Question: which of 9 crystals of space group C222 has a minimum direct gap of 2.111 eV, within 0.200 eV? Method: LDA in VASP, one candidate per run. The geometries used here come from an earlier relaxation with PBE. For all candidates, the mean atomic mass is known in advance. It is listed here.

| candidate | mean atomic mass (u) |
|---|---|
| Si2SnO6 | 30.1 |
| TiSi2O6 | 22.2 |
| GaAlAs2 | 61.6 |
| HfSi2O6 | 36.7 |
| HfTi3O8 | 37.5 |
| Zr3HfO8 | 48.3 |
| Sc4GeSnTe8 | 99.4 |
| Si2GeO6 | 25.0 |
| ZrSi2O6 | 27.0 |

Earlier results for crystals of space group C222 show that a higher mean atomic mass mostly goes with a smaller minimum direct gap. This guides the choice of candidates.

1. The search starts with Sc4GeSnTe8. The result is 0.230 eV.
2. The value falls short. Moving to a lower mean atomic mass, the next candidate is GaAlAs2 (61.6 u). It gives 0.747 eV.
3. The result is below the target. The next candidate should have a lower mean atomic mass. HfTi3O8, at 37.5 u, gives 2.155 eV.

This crystal is the one sought. The search ends.